Searching among crystals of space group Cmmm for a given volume per atom

The goal is a volume per atom of 16.38 Å³, to within 0.20 Å³, among 14 crystals of space group Cmmm. Candidates are calculated one after another with PBE in SIESTA 5.4.2. The mean atomic mass of each candidate is already known:

```
candidate	mean atomic mass (u)
TaAlCo	88.95
TiNb5N6	49.70
Ta4Si3Ge	110.09
MgMn2B2	31.16
BaSr2Ta3O9	66.63
Zr2HfTiN4	58.10
ZrHf2TiN4	69.01
Ti6TaNbSi8	49.11
NbInO4	45.29
AgIr3	171.13
ZrTi3O8	30.23
BaSr2Zr3O9	48.68
WSnS4	71.80
VSO	33.00
```

Earlier results for crystals of space group Cmmm show that those with a higher mean atomic mass mostly have a larger volume per atom. This guides the choice of candidates.

The first candidate is Ti6TaNbSi8, with a volume per atom of 15.10 Å³. The result is below the target. We move to a higher mean atomic mass and take BaSr2Ta3O9 (66.63 u), which gives 13.59 Å³. BaSr2Ta3O9 gives a result further from the target than its mean atomic mass would suggest. The mean atomic mass is not all that counts, and the search goes on. Since that is too low, Ta4Si3Ge, with a higher mean atomic mass of 110.09 u, is next. Result: 16.24 Å³. This crystal matches the target value 16.38 Å³, so the search stops after three runs.